**Finding the strain along [0001] under uniaxial stress that gives K2PdC2 (P-3m1) a chosen minimum direct gap**

For K2PdC2 (P-3m1), a minimum direct gap of 1.57 eV is targeted, with a tolerance of 0.01 eV. The strain along [0001] under uniaxial stress is varied, and each setting is calculated with vdW-DF-cx in SIESTA. Each calculation must use one of the settings -1.2, 0, +1.2 and +2.4 %. Settings outside this list are not available.

The first run, at 0 %, gives 1.54 eV.

The result lies below the target. To find the direction, a second run follows at +1.2 %, giving 1.61 eV.

The target of 1.57 eV is not reached within the tolerance by any available setting. It lies between the results for 0 % and +1.2 %, which are neighbours in the range. The result for 0 % is nearer, at 1.54 eV. A linear estimate puts the target at about +0.5 %.